**CdSnO3 (C2/m): setting the transverse strain through the choice of strain along [010] under uniaxial stress**

To find the strain along [010] under uniaxial stress at which CdSnO3 (C2/m) has a transverse strain of -0.3 % (within 0.1 %), I ran a series of MACE-MPA-0 calculations in MACE. It should be said that the calculations are restricted to -2.4, -1.2, +1.2 and +2.4 %.

At -2.4 %, the calculation gives 0.7 %. Because a crystal that is stretched in one direction usually shrinks across it, and the current value is too high, the appropriate next step is +1.2 %. The run there gives -0.3 %. With the result inside the tolerance, the search stops at this point.